The task is to find, among 10 crystals that contain barium, one with a bulk modulus of 83.2 GPa, give or take 4.0 GPa. Each candidate is calculated in turn with PET-OMat-S in UPET. The mean nearest-neighbour distance of every candidate is known from previous calculations. Here they are.

| candidate | structure | mean nearest-neighbour distance (Å) |
|---|---|---|
| Ba2HfTe4 | I4/mmm | 3.0048 |
| BaSiBH | P3m1 | 1.8003 |
| Cs2BaHfS4 | P-3m1 | 2.9859 |
| Ba2TaRuO6 | Fm-3m | 2.1964 |
| Ba2Pd4As3P | P4mm | 2.7099 |
| BaGa4Au3 | P4/mmm | 2.7748 |
| BaGa2 | P6/mmm | 2.9282 |
| Ba2CuAuAs2 | P-6m2 | 2.8859 |
| BaSr2Fe3O9 | P-3m1 | 2.1274 |
| BaTaAl4Au4 | P4mm | 2.6600 |

For crystals that contain barium, the mean nearest-neighbour distance and the bulk modulus tend to move in opposite directions. Earlier results show that a larger mean nearest-neighbour distance mostly means a lower bulk modulus. The search follows that hint. The search opens with BaGa4Au3. Its bulk modulus is 60.9 GPa. This is below the target. A candidate with a smaller mean nearest-neighbour distance should help, and Ba2Pd4As3P has one, at 2.7099 Å. Its result is 58.8 GPa. The result for Ba2Pd4As3P moved away from the target, against the rule of thumb. So the mean nearest-neighbour distance is not all that counts. The search goes on. Since the value lies below the target, the search picks BaTaAl4Au4, whose mean nearest-neighbour distance of 2.6600 Å is smaller. It gives 81.0 GPa. That result is close enough to the target of 83.2 GPa. The search ends with this crystal.